We want the thickness of a film with (11-20) faces at which Cs2O (R-3m) has a mean nearest-neighbour distance of 2.625 Å, within 0.003 Å. To find it, runs are made with PBEsol in VASP. Only the settings 6.2, 8.3, 10.3 and 12.4 Å are available for calculation.

At 6.2 Å, the starting point, the result is 2.618 Å. With the first run already at an end of the range and its value too low, there was just one direction left to go. Moving that way to 10.3 Å gave 2.668 Å. Since the target falls between the values at 6.2 Å and 10.3 Å, we try 8.3 Å, which lies in between, and obtain 2.627 Å. The value lies inside the tolerance, so the search finishes with three runs.